# Finding the right thickness of a film with (001) faces for a target mean nearest-neighbour distance in ZrAs2 (Pnma)

My question here is simple: what thickness of a film with (001) faces brings the mean nearest-neighbour distance of ZrAs2 (Pnma) to 2.629 Å, give or take 0.002 Å? To find out, I ran PBEsol calculations in GPAW 26.7.0. Only the following settings could be computed: 4.5, 9, 13.5 and 18 Å.

At 18 Å, the result is 2.668 Å.

At the edge of the available range, the first setting gives a value above the target. The search is thus restricted to one side. Setting 9 Å is tried next and yields 2.629 Å.

That result lies within the tolerance, so two runs were all it took.